At which biaxial strain in the (100) plane does the density of GaInSe2 (I4/mcm) come to 5.52 g/cm³, within 0.02 g/cm³? We answer this with calculations using rVV10 in VASP 6.6.1. Only the settings -4.5, -3, -1.5 and 0 % were available for the calculations.

At 0 %, the first calculation gives 5.29 g/cm³. The value so far is too low. Since stretching a crystal usually lowers its density, the next setting should lie on the side that corrects this, so we try −1.5 %, which gives 5.39 g/cm³. The straight line through the last two points meets the target at roughly −3.5 %. At −3 %, the closest available setting, the result is 5.48 g/cm³. The last step went the right way but not far enough, so we go further, to −4.5 %. It gives 5.57 g/cm³. Neither −4.5 % nor −3 % brings the result within the tolerance, although the target of 5.52 g/cm³ lies between the two, and no setting sits between them. The best we can do is −3 %, which gives 5.48 g/cm³. Drawing a straight line between the two results, the target would be reached at about −3.7 %.